### Screening crystals that contain chlorine for a chosen electronic permittivity

I go through 13 crystals that contain chlorine one by one, calculating the electronic permittivity with PBE in Quantum ESPRESSO, until one is within 0.07 of 4.31. The structures were relaxed beforehand with PBEsol, not with the method used here. Table of band gap for the candidates, taken from earlier calculations:

```
candidate          band gap (eV)
K2PtCl6 (Fm-3m)             1.75
K4IBr2Cl (I4/mmm)           3.98
Sr3PCl3 (Pm-3m)             1.58
RbCl (CsCl type)            5.14
NaAgCl2 (P4/mmm)            1.33
RbKPtCl6 (F-43m)            1.80
K2TiCl6 (Fm-3m)             2.10
K4Br3Cl (Im-3m)             4.32
Ca3PCl3 (Pm-3m)             1.75
AgCl (rock salt)            0.91
Cs2BrCl (Heusler)           5.01
Mg3PCl3 (Pm-3m)             2.36
Cs2TeCl6 (Fm-3m)            2.63
```

Among crystals that contain chlorine, a larger band gap has mostly gone with a lower electronic permittivity in earlier results, so I let the band gap guide my choice.

For K4Br3Cl, the first candidate, the electronic permittivity is 2.85.

Too low, so next a crystal with a smaller band gap: Sr3PCl3, at 1.58 eV. It gives 4.29.

That is the one. I stop here.